## Among crystals that contain nitrogen, a crystal with the right density

One of 12 crystals that contain nitrogen is wanted with a density of 6.04 g/cm³, within 0.10 g/cm³. Candidates are calculated one at a time with SevenNet-0+D3(BJ), using SevenNet.

What is known beforehand is the mean atomic mass of each crystal, listed in the table below.

```
candidate     structure  mean atomic mass (u)
AlN            wurtzite                    20
ScAlN2             R-3m                    25
Mg4SiGe2SnN8         P1                    31
AlIn2N3            P3m1                    50
Y4AlGaIn4N10       P2/m                    53
Lu2InN3            Immm                    84
Al4GaInN6            Pm                    31
ZnSnN2           Pna2_1                    53
Rb2Ti2Cu2PN3       Fmm2                    47
Zn2NCl             P3m1                    45
Cd4Si3GeN8           P1                    45
HfTiBr2N2        P2_1/m                    69
```

Earlier results for crystals that contain nitrogen offer a useful guide: among them, a higher mean atomic mass mostly goes with a higher density. That pattern shapes the choice of which candidate to try.

For ZnSnN2, the first crystal tried, the result is 6.41 g/cm³. Since the value is above the target, the search moves to a crystal with a lower mean atomic mass, namely AlIn2N3 (50 u), which gives 5.96 g/cm³. The result sits close enough to the target to settle the matter, and the search ends with this crystal after two runs.